**Finding the share of S replaced by Se that gives HgS (zinc blende) the wanted volume per atom**

The question addressed here is at which share of S replaced by Se the volume per atom of HgS (zinc blende) reaches 26.2 Å³, within 0.2 Å³, and calculations with UPET 0.3.1 at the PET-OMAD-S level are used to answer it. Because runs can be performed only at 0, 25, 50, 75 and 100 %, the discussion that follows is confined to these settings.

The first run, at 100 %, gives 28.8 Å³. A value that is too high at the very end of the range leaves only the settings on one side to be tried, and the search accordingly moved to 75 %, where the result was 27.9 Å³. The last two results, joined by a straight line, point to a setting of about 28 %. The nearest one, 25 %, gives 26.2 Å³. Since this meets the target of 26.2 Å³ within the tolerance, the search ended here, having required three runs in all.